Calculations with PBEsol in VASP are used to determine the pressure at which the volume per atom of Ta2WMoN4 (P3m1) equals 10.22 Å³, within 0.01 Å³. Only a limited set of settings is available for the calculations, namely 0, 2, 4 and 8 GPa.

At 4 GPa, the calculation yields 10.17 Å³. It is known that pressure lowers the volume per atom. With the current value too low, the setting is therefore moved to 0 GPa, and 10.28 Å³ is obtained. From a linear estimate based on the last two results, the target should be reached near 2.2 GPa. The run is therefore made at 2 GPa, the closest setting available, and 10.23 Å³ is obtained. This is within the tolerance, and the search is ended.

A summary of all runs is given in the following table, arranged in the order in which they were made.

```
pressure (GPa)  volume per atom (Å³)
4                              10.17
0                              10.28
2                              10.23
```